The target is a heat capacity at 300 K of 21.9 J/(K·mol of atoms) for NiSi2 (fluorite), with a tolerance of 0.1 J/(K·mol of atoms). The share of Si replaced by Ge is varied, and each setting is calculated with PET-OMAD-S in UPET 0.3.1. Only the values 0, 37.5, 50, 75 and 100 % can be sampled in the calculations.

We start at 75 %. The result is 23.7 J/(K·mol of atoms). The value is too high. With one run, the direction is not yet known. A second run at 100 % gives 24.2 J/(K·mol of atoms). The last change moved the value away from the target. At 50 %, on the other side, the result is 23.1 J/(K·mol of atoms). The step went the right way. Going further, to 37.5 %, gives 22.7 J/(K·mol of atoms). The last two runs, joined by a straight line, point to about 13 %. At 0 %, the nearest available setting, the result is 21.8 J/(K·mol of atoms). At 0 %, the value is 21.8 J/(K·mol of atoms). This meets the target of 21.9 J/(K·mol of atoms). The search took five runs.